# Selection from crystals of space group R-3 by Young's modulus

Among 8 crystals of space group R-3, a crystal with a Young's modulus of 245 GPa within 5 GPa is sought. The candidates are calculated one after another with LDA in the unnamed code. Values of the volume per atom are available from earlier calculations for all candidates and are collected in the table below.

| candidate | volume per atom (Å³) |
|---|---|
| ScInO3 | 11.78 |
| ScGaO3 | 10.29 |
| YScO3 | 12.47 |
| TeSO6 | 9.27 |
| ScAlO3 | 9.72 |
| MgSnO3 | 10.98 |
| MgSiO3 | 8.56 |
| MgGeO3 | 9.47 |

In earlier results for crystals of space group R-3, crystals with a larger volume per atom were mostly found to have a lower Young's modulus, and this was taken into account in choosing the next candidate.

The first candidate is TeSO6, for which a Young's modulus of 338 GPa is obtained. To lower the result, a crystal with a larger volume per atom is selected: MgSnO3 (10.98 Å³). Its calculation yields 214 GPa. Linear estimation based on the previous two results points to a volume per atom of about 10.55 Å³. Accordingly, ScGaO3, with 10.29 Å³, is calculated next, giving 231 GPa. A straight-line estimate through the latest two results gives a volume per atom of about 9.72 Å³. Of the candidates not yet calculated, ScAlO3 lies nearest, at 9.72 Å³, and yields 273 GPa. No further crystal was identified. From the results obtained so far and the rule used to guide the search, the desired crystal is expected to have a volume per atom between 9.72 Å³ and 10.29 Å³, yet none of the remaining candidates falls in this interval. The closest value was found for ScGaO3, at 231 GPa.